**The pressure that gives ZnSe (zinc blende) a chosen band gap**

At which pressure does ZnSe (zinc blende) have a band gap of 1.236 eV, to within 0.006 eV? We address this with PBEsol calculations in FLEUR. The geometries used here come from an earlier relaxation with r2SCAN. Runs were possible only at the settings 0, 0.5, 1 and 2 GPa.

The starting point is 0.5 GPa. It gives 1.206 eV. This undershoots the target. To learn which way to move, we try 1 GPa. The result is 1.235 eV. This value meets the target of 1.236 eV within the tolerance. The search is complete.